This section determines the share of Cl replaced by Br required for NaCl (rock salt) to reach a density of 2.894 g/cm³ within 0.050 g/cm³. All runs were performed in Quantum ESPRESSO at the PBE level. Runs can be carried out at 0, 25, 50, 75 and 100 % and at no other settings.

The first setting tested was 0 %, giving 2.091 g/cm³. The first run was made at the extreme end of the available settings, and its result was too low. Only settings on one side therefore remain, and 50 % was taken next. It gave 2.628 g/cm³. Joining the last two results by a straight line puts the target at roughly 75 %. At 75 %, the nearest available setting, the result was 2.870 g/cm³. The target of 2.894 g/cm³ is thereby met within the tolerance, and the search was stopped.

All runs described above are listed in the following table in the order in which they were carried out.

```
share replaced (%),density (g/cm³)
0,2.091
50,2.628
75,2.870
```